### Searching crystals that contain cadmium for a target bulk modulus

The aim was to identify which of 12 crystals that contain cadmium had a bulk modulus of 56.3 GPa within 1.0 GPa. Candidates were calculated one after the other with PET-MAD-S 1.6 in UPET.

The following table lists the candidates together with their volume per atom, taken from earlier calculations.

| candidate | volume per atom (Å³) |
|---|---|
| Cd3Hg2SeS4 (R3m) | 26.345 |
| LiCdPtSn (F-43m) | 17.295 |
| Zn3CdSe4 (P3m1) | 24.192 |
| Zn3Cd5Te2Se2S4 (Cm) | 26.091 |
| Mg2Cd3Te4S (Cm) | 32.166 |
| BeCd3SeS3 (P3m1) | 23.336 |
| AlCdAgTe3 (Cm) | 32.182 |
| Cd2HgTe2S (P3m1) | 31.911 |
| Cd2BiAsS6 (P-31c) | 25.155 |
| Zn3CdS4 (P-43m) | 20.927 |
| CdPbAs2 (I-42d) | 29.883 |
| Ba2Cd2BiAsF2 (P2_1/m) | 25.137 |

Candidates were chosen according to earlier findings for crystals that contain cadmium, in which a larger volume per atom mostly accompanied a lower bulk modulus. The search started with Zn3CdS4 and obtained 70.5 GPa. This result was too high, so a crystal with a larger volume per atom was taken next: Ba2Cd2BiAsF2, with 25.137 Å³, gave 40.8 GPa. A straight line through the last two results placed the target at a volume per atom of about 22.940 Å³. Of the remaining candidates, BeCd3SeS3 came closest, with 23.336 Å³, and gave 59.9 GPa. A linear estimate based on the last two results gave a volume per atom of about 23.675 Å³. The candidate Zn3CdSe4, with 24.192 Å³, was closest and resulted in 56.4 GPa. This value fell within the tolerance, so the crystal was accepted and the search was concluded.